Finding a wanted mean nearest-neighbour distance among crystals of space group Imm2

The search covers 12 crystals of space group Imm2, with the goal of a mean nearest-neighbour distance of 2.52 Å to within 0.03 Å. Candidates are calculated one by one with r2SCAN as implemented in GPAW. The table lists each candidate together with its mean atomic mass, which is already known.

\begin{tabular}{lr}
\hline
candidate & mean atomic mass (u) \\
\hline
SiC & 20.05 \\
TiV2W3N6 & 65.44 \\
SrCaTi2O6 & 31.94 \\
BaSrZr2O6 & 50.34 \\
HfTi2SnO8 & 43.41 \\
NiCuRu & 74.44 \\
Ga2InSbAs2 & 87.64 \\
SrCaRu2O6 & 42.58 \\
AlIn2Sb3 & 103.65 \\
CsRbSiI5Br & 106.76 \\
ZrHf3N4 & 85.34 \\
AlGa2As3 & 65.20 \\
\hline
\end{tabular}

For crystals of space group Imm2, earlier results show a general trend: where the mean atomic mass is higher, the mean nearest-neighbour distance is mostly larger. This trend guides the choice. For the first candidate, CsRbSiI5Br, the calculated mean nearest-neighbour distance is 2.93 Å. This is too high, so the next candidate should have a lower mean atomic mass: TiV2W3N6, with 65.44 u. It gives 2.12 Å. A straight line through the last two results places the target at a mean atomic mass of about 85.84 u. Of the remaining candidates, ZrHf3N4 comes nearest, with 85.34 u, and it gives 2.27 Å. This is too low, so the next candidate should have a higher mean atomic mass: AlIn2Sb3, with 103.65 u. It gives 2.73 Å. A straight line fitted to the previous two results reaches the target at a mean atomic mass of about 95.29 u. Of those not yet calculated, Ga2InSbAs2 (87.64 u) comes nearest and yields 2.52 Å. That result is within the tolerance, so this is the crystal that was sought.